**Searching among films with (001) faces for a target electron affinity**

Which of 12 films with (001) faces has an electron affinity of 4.45 eV, within 0.10 eV, is settled here by calculating the candidates one after another with PBE in Quantum ESPRESSO. The table below lists the mean nearest-neighbour distance of each candidate, taken from earlier calculations.

| candidate | crystal structure | film | mean nearest-neighbour distance (Å) |
|---|---|---|---|
| PbF2(001) | Pnma | 3.9 Å | 2.32 |
| LiInO2(001) | I4_1/amd | 9.5 Å | 2.18 |
| SnTe(001) | rock salt | 12.8 Å | 2.99 |
| Sc4InN5(001) | I4/m | 9.1 Å | 2.21 |
| TiO2(001) | C2/m | 19.0 Å | 1.86 |
| GeO2(001) | Pa-3 | 9.5 Å | 1.82 |
| SiO2(001) | rutile | 4.0 Å | 1.66 |
| LuNbO4(001) | P2/c | 5.2 Å | 1.92 |
| CaWO4(001) | I4_1/a | 5.8 Å | 1.89 |
| ScTaO4(001) | P2/c | 7.7 Å | 1.94 |
| GeSnO4(001) | P2_1/c | 7.7 Å | 1.87 |
| ZrO2(001) | P2_1/c | 10.6 Å | 2.01 |

For films with (001) faces, earlier results indicate that a larger mean nearest-neighbour distance usually comes with a smaller electron affinity. The search uses this as a guide.

Starting with GeO2(001), the calculation gives 5.51 eV. The result is too high, so the next candidate should have a larger mean nearest-neighbour distance: LiInO2(001), at 2.18 Å, which gives 4.15 eV. From a straight line through the last two points, a mean nearest-neighbour distance of about 2.10 Å should meet the target. The nearest candidate left is ZrO2(001), at 2.01 Å, giving 3.18 eV. Against the rule of thumb, ZrO2(001) lands further from the target, which shows that mean nearest-neighbour distance alone does not decide the outcome. The search goes on. To bring the value up, the next candidate is TiO2(001), whose mean nearest-neighbour distance is smaller at 1.86 Å. The result is 4.39 eV. This crystal is therefore the one that was sought.